Among 13 crystals of space group Cm that contain arsenic, the aim is to find a crystal with a minimum optical phonon frequency of 31 cm⁻¹, within 2 cm⁻¹. Each candidate is calculated in turn, using PBEsol in VASP.

The table below lists the volume per atom of each candidate, as known from earlier calculations.

```
candidate     volume per atom (Å³)
Al5InAs3P3                   22.40
Al2AsP                       21.65
Al2Ga3Sb3As2                 26.27
Ga2InAsP2                    22.58
AlGa4InAs6                   23.57
Al2B2SbAs3                   19.08
Al3Ga2As2P3                  21.28
AlIn2BiAs2                   29.09
B3SbAsP                      14.16
AlB3As2P2                    14.57
Al2InSb2As                   28.62
Al6SbAsP4                    22.13
Al4As2PN                     18.51
```

Since, among crystals of space group Cm that contain arsenic, the minimum optical phonon frequency has mostly been lower where the volume per atom is larger, the workflow takes this into account when choosing the next candidate. The first calculation, for AlGa4InAs6, yields 55 cm⁻¹. Since the result lies above the target, a crystal with a larger volume per atom is taken next: Al2Ga3Sb3As2, at 26.27 Å³, which gives 49 cm⁻¹. This is too high, so the next candidate should have a larger volume per atom. The choice is AlIn2BiAs2, whose volume per atom is 29.09 Å³, and it gives 30 cm⁻¹. This crystal satisfies the target within the tolerance, which ends the search after three runs.